**Screening crystals that contain zinc for a target effective electron mass**

Here the question is which of 13 crystals that contain zinc reaches an effective electron mass of 0.49 mₑ, give or take 0.02 mₑ. The effective electron mass is computed for one candidate at a time, with PBEsol in VASP.

The minimum direct gap of each candidate is known from earlier calculations and is listed in the table below.

```
candidate    structure  minimum direct gap (eV)
ZnSe               R3m                    1.260
Cs4ZnCl6         Im-3m                    4.086
Mg3Zn2Se5         C2/m                    0.531
ZnAl4CdO8        F-43m                    3.199
ZnAlNO          Pmc2_1                    2.318
LiZnAlF6          P312                    6.130
MgZnCd2Te4      P222_1                    1.146
CaZn2CdO4         Amm2                    0.797
Zn2TeSe           P3m1                    0.468
MgZn2Cd2Te5       Imm2                    1.058
CsZnBr3       P6_3/mmc                    3.241
MgZn2SnO4           Cm                    1.290
ZnHgS2              Cm                    0.460
```

For crystals that contain zinc, earlier results suggest that the effective electron mass is mostly larger where the minimum direct gap is larger. We use this as a guide.

First, MgZnCd2Te4 is calculated, with a result of 0.09 mₑ. The result is too low. Going to a larger minimum direct gap leads us to CsZnBr3 (minimum direct gap 3.241 eV), with a result of 0.30 mₑ. This is too low, so we move to a crystal with a larger minimum direct gap: Cs4ZnCl6, with 4.086 eV. It gives 0.50 mₑ. This matches the target of 0.49 mₑ within the tolerance, so this crystal is the one we were looking for, found after three runs.